This study seeks the biaxial strain in the (010) plane that brings the density of VAs (Pnma) to 6.663 g/cm³, within 0.010 g/cm³, by means of PBE calculations with Quantum ESPRESSO 7.5. The set of settings at which runs were possible comprises 0, +1, +2 and +3 % and no others.

The first run, at 0 %, gives 6.800 g/cm³.

The current value is too high. As stretching a crystal usually lowers its density, the appropriate next setting is +2 %, for which the calculation returned 6.665 g/cm³. The result agrees with the target of 6.663 g/cm³ within the tolerance, which concludes the search.